At what strain along [010] under uniaxial stress does Ti2PdIrSi4 (Pm) reach a transverse strain of 0.7 %, to within 0.1 %? I run PBE calculations in VASP to answer that. The available runs cover -1.5, -0.75, +0.75 and +1.5 %, with nothing in between.

The first run, at +1.5 %, gives -0.7 %. So far the value comes out too low. I choose +0.75 % next because a crystal that is stretched in one direction usually shrinks across it, and it gives -0.3 %. The value moves toward the target without reaching it, so I go on to -1.5 % and get 0.7 %. It falls within the tolerance, which ends the search after three runs.